Aim: find which of 11 crystals of space group P1 has a band gap of 3.0 eV, within 0.1 eV. The band gap is calculated with PBEsol in VASP, one candidate at a time. Known values of volume per atom from earlier calculations are given in the table for each candidate.

| candidate | volume per atom (Å³) |
|---|---|
| PdPt3Te7Se | 23.2 |
| ScAlGa2O6 | 10.8 |
| Y2Sc6AlGaN10 | 11.5 |
| MgZnCd2TeSe3 | 27.6 |
| La8SeS7O4 | 22.2 |
| Mg6Zn4CdHgO12 | 12.6 |
| Al3In2BN6 | 10.9 |
| ZnCu2GeTeSe3 | 22.7 |
| HfSi2Ge2Sn3O16 | 17.3 |
| GaInSb2 | 31.6 |
| Zn4Si2GeSnN8 | 11.3 |

Earlier results for crystals of space group P1 show a trend. Those with a larger volume per atom mostly have a smaller band gap. This guides the choice of candidates.

MgZnCd2TeSe3 is calculated first. The band gap is 1.0 eV.

Too low. So the next candidate has a smaller volume per atom. This is Mg6Zn4CdHgO12, at 12.6 Å³. Result: 1.1 eV.

The last result is too low, so the search moves to a smaller volume per atom. ScAlGa2O6 (10.8 Å³) gives 3.0 eV.

It meets the target of 3.0 eV within the tolerance. The search stops after three runs.